# Search over biaxial strain in the (001) plane for a target maximum zone-centre phonon frequency without LO shift in SiO2 (rutile)

The target is a maximum zone-centre phonon frequency without LO shift of 981 cm⁻¹ ± 4 cm⁻¹ for SiO2 (rutile). The biaxial strain in the (001) plane is varied, and each setting is evaluated with PBE in Quantum ESPRESSO. Of all conceivable settings, runs are possible only at -3.6, -2.4, -1.2 and 0 %.

Starting at 0 % gave 905 cm⁻¹.

The first run was made at the extreme end of the available settings, and its result was too low. Only settings on one side therefore remain, and -1.2 % was taken next. It gave 929 cm⁻¹.

A linear estimate from the last two results places the target near -3.8 %. The closest available setting is -3.6 %, which gave 982 cm⁻¹.

This is within the tolerance of the target, and the search was ended after three runs.